The mean nearest-neighbour distance of CoNi2Cu4 (Imm2) depends on the strain along [010] under uniaxial stress. Target: 2.4753 Å, tolerance 0.0010 Å. Each run is a PBE calculation in VASP. We can run at 0, +0.75, +1.5 and +2.25 % and at no other setting.

At 0 %, the first calculation gives 2.4827 Å. Too high on the first run, which used an end setting. The remaining settings all lie on one side. Next: +0.75 %. Result: 2.4760 Å. That meets the target of 2.4753 Å within the tolerance. No further runs are needed.